The task is to find the share of In replaced by Ga at which In4SbP3 (P-43m) has a maximum zone-centre vibration frequency of 322.8 cm⁻¹, to within 2.0 cm⁻¹. The calculations use LDA in the unnamed code. Keep in mind that runs are possible only at 0, 25, 50, 75 and 100 %.

Our first calculation is at 0 %. It gives 304.3 cm⁻¹. With the first run at one end of the range giving too low a value, the search can only continue toward the other end. The next step is 50 %, which yields 327.7 cm⁻¹. The runs at 0 % and 50 % enclose the target. The next one, at 25 %, gives 316.0 cm⁻¹. The target of 322.8 cm⁻¹ falls between the results for 25 % and 50 %, but both miss it by more than the tolerance. Of the two, 50 % is closer, giving 327.7 cm⁻¹. Interpolating linearly between them, we would reach 322.8 cm⁻¹ at about 40 %.